To identify which of 9 germanium-doped crystals had a maximum gap near the Fermi level of 5.0 eV within 0.2 eV, the candidates were calculated individually with PBE in Quantum ESPRESSO.

For each candidate, the distance to the site's neighbours obtained in earlier calculations is listed in the table that follows.

```
candidate,crystal structure,defect,mean distance to neighbours (Å)
TiFeO3,R3c,"Ge-doped, cell of 40 atoms",2.224
SiO2,P6_322,"Ge-doped, cell of 36 atoms",1.744
Na2ScPCO7,P2_1/m,"Ge-doped, cell of 48 atoms",1.767
GaIn3Se2S2,Pm,"Ge-doped, cell of 32 atoms",2.614
CsBe2BO3F2,R32,"Ge-doped, cell of 36 atoms",1.782
RuSi,P2_13,"Ge-doped, cell of 32 atoms",2.756
YScInN3,Imm2,"Ge-doped, cell of 30 atoms",2.381
AlB2SbP2,P3m1,"Ge-doped, cell of 24 atoms",2.113
ScInO3,R32,"Ge-doped, cell of 40 atoms",2.182
```

Earlier results for germanium-doped crystals showed that those with a larger distance to the site's neighbours mostly had a smaller maximum gap near the Fermi level, and this guided the choice of candidates. For Ge-doped TiFeO3, the first candidate, the calculated maximum gap near the Fermi level was 0.4 eV. Being too low, the result led to the choice of Ge-doped SiO2, a crystal with a smaller distance to the site's neighbours of 1.744 Å, which yielded 5.0 eV. This crystal satisfied the requirement of 5.0 eV, and the search closed after two runs.